TiO2 (Pbca): the shear strain between [010] and [001] that gives a minimum direct gap of 2.363 eV within 0.006 eV is sought. Each run uses WC in ABINIT. Before this step, each structure was relaxed with r2SCAN. Only 0, +1.8, +3.6 and +5.4 % are open for calculation.

At +1.8 % the result is 2.255 eV. The value falls short of the target. A probe at +5.4 % returns 2.360 eV. That meets the target of 2.363 eV within tolerance. Search closed after two runs.